## Status of the search among crystals that contain silicon for a wanted formation energy

I have 11 crystals that contain silicon to choose from, and I want one with a formation energy of -3.0086 eV/atom within 0.1000 eV/atom. I compute the formation energy for one candidate at a time, with MACE-MPA-0 in MACE. Here are the known values of the mean nearest-neighbour distance for the candidates, taken from earlier calculations.

| candidate | mean nearest-neighbour distance (Å) |
|---|---|
| LiGaSiO4 (C2/m) | 1.7485 |
| W2Si3Ge (I4_1md) | 2.6137 |
| Y2SiGeO7 (Cm) | 1.7970 |
| SiSn2N4 (spinel) | 1.9307 |
| CoNiMoSi6 (Imm2) | 2.3536 |
| PtSiGe (I-4m2) | 2.6099 |
| MnCoSiGe (P2_1) | 2.3361 |
| SiS2 (C2) | 2.1498 |
| SiO2 (Cmce) | 1.6168 |
| Hf2ZnSi (P4/mmm) | 2.8409 |
| HfPd4Si (Pmmn) | 2.5439 |

Earlier results for crystals that contain silicon show that those with a larger mean nearest-neighbour distance mostly have a higher formation energy, and I used this to guide my choice. The first calculation, for Hf2ZnSi, gives -0.3348 eV/atom. The value is above the target. I therefore chose SiSn2N4, with its smaller mean nearest-neighbour distance of 1.9307 Å, and got -0.1238 eV/atom. For SiSn2N4 the value moved the wrong way, contrary to what the rule of thumb suggests. So the mean nearest-neighbour distance does not decide everything, and I carry on. Since the result is too high, I moved to SiO2, whose mean nearest-neighbour distance is smaller at 1.6168 Å. The result is -2.9736 eV/atom. With this result, I have found the crystal I was looking for, after three runs.